The target is a mean nearest-neighbour distance of 2.4891 Å ± 0.0020 Å for MgMn5Se3S3 (P3m1). The required biaxial strain in the (10-10) plane is found from MACE-MPA-0 runs in MACE. Calculations are available only at -3, -1.5, 0, +1.5 and +3 %.

The run at +3 % returns 2.5139 Å. The current value is too high, and stretching a crystal usually moves its atoms apart. The search therefore moves to +1.5 %, with 2.5067 Å. The linear estimate is about -2.2 %. Its nearest available setting, -1.5 %, returns 2.4880 Å. The result lies within tolerance, so the search stops after three runs.

All runs described above are listed below in the order performed.

```
strain (%),mean nearest-neighbour distance (Å)
3,2.5139
1.5,2.5067
-1.5,2.4880
```